## Matching a wanted refractive index among crystals of space group Fd-3m

The task is to find, among 9 crystals of space group Fd-3m, one with a refractive index of 1.42 within 0.03. The refractive index is calculated with PBEsol in VASP 6.6.1, candidate by candidate. The table lists the band gap of each candidate as obtained in earlier calculations.

```json
[
  {"candidate": "Yb2Ti2O7", "band gap (eV)": 2.6},
  {"candidate": "Sc2Ti2O7", "band gap (eV)": 2.3},
  {"candidate": "CsAlO2", "band gap (eV)": 4.4},
  {"candidate": "La2Ti2O7", "band gap (eV)": 2.9},
  {"candidate": "CsAlS2", "band gap (eV)": 1.9},
  {"candidate": "Y2Ti2O7", "band gap (eV)": 2.8},
  {"candidate": "SiO2", "band gap (eV)": 5.5},
  {"candidate": "Si3N4", "band gap (eV)": 3.3},
  {"candidate": "V2Cd2O7", "band gap (eV)": 1.5}
]
```

For crystals of space group Fd-3m, earlier results link a larger band gap mostly to a lower refractive index. The next candidate is chosen accordingly.

We start with Yb2Ti2O7. Its refractive index comes out as 2.45.

This is too high, so next is a crystal with a larger band gap: CsAlO2, with 4.4 eV. It gives 1.82.

A straight line through the last two results meets the target at a band gap of about 5.5 eV, so we calculate SiO2, the nearest remaining at 5.5 eV, and get 1.44.

This crystal fits the target within tolerance, so the search stops here.